**Tuning the mean nearest-neighbour distance of RuGe (CsCl type) by strain along [001] under uniaxial stress**

The question for RuGe (CsCl type) is which strain along [001] under uniaxial stress puts its mean nearest-neighbour distance at 2.584 Å, allowing 0.001 Å either way. We find out with LDA calculations in GPAW 26.7.0. Only the settings -2.4, -1.2, 0, +1.2 and +2.4 % were available for the calculations.

Starting with -1.2 %, we get 2.573 Å. The value so far is too low. Since stretching a crystal usually moves its atoms apart, the next setting should lie on the side that corrects this, so we try 0 %, which gives 2.579 Å. A straight line through the last two runs reaches the target at about +1.0 %. The nearest available setting is +1.2 %, which gives 2.584 Å. That is close enough to the target of 2.584 Å, and the search stops after three runs.